Calculations with LDA in VASP 6.6.1 were run on one candidate at a time to find which of 11 crystals that contain germanium had a mean nearest-neighbour distance of 2.49 Å, within 0.03 Å.

The candidates and their known mean atomic mass were as follows.

```
candidate             structure  mean atomic mass (u)
Zn2GeSnAs4                  I-4                 77.72
Si11Ge                       C2                 31.80
Na4SiGeO6                    Cm                 24.06
Li6Zn2Ni6GeSn              Fmm2                 44.74
In2Ge2O7                   C2/m                 44.26
MgGeO3                     P4mm                 28.99
Cd2GeSnAs4                  I-4                 89.48
GeSnS2                   P4/mmm                 63.86
PbGeO3         cubic perovskite                 65.57
GeC                    P6_3/mmc                 42.32
Ta3Co3Si2Ge                 P-6                 94.27
```

In earlier results for crystals that contain germanium, a larger mean nearest-neighbour distance was mostly found where the mean atomic mass was higher. This trend guided the search.

The first candidate was MgGeO3, with a mean nearest-neighbour distance of 1.85 Å. The result was below the target, so the next candidate had a higher mean atomic mass. This was Zn2GeSnAs4 (77.72 u), which gave 2.44 Å. The last two results, joined by a straight line, suggested a mean atomic mass of about 81.85 u. The next run was therefore for Cd2GeSnAs4, at 89.48 u, and gave 2.50 Å. This crystal was within the tolerance of the target, and the search ended after three runs.